**Finding the biaxial strain in the (11-20) plane that gives Al4C3 (R-3m) a chosen band gap**

Using ABINIT with WC, we search for the biaxial strain in the (11-20) plane at which Al4C3 (R-3m) reaches a band gap of 1.05 eV, within 0.02 eV. The crystal structures were relaxed beforehand with PBE, a different method from the one used for these values. Calculations are available only at the following settings: 0, +1.2, +2.4 and +3.6 %.

We start at +3.6 % and obtain 0.95 eV. Since the first run already sat at one end of the range of settings and its value was too low, the remaining candidates all lie on one side of it. Of these, +2.4 % comes next, and it gives 1.05 eV. The search therefore ends after two runs, since the result is within the tolerance.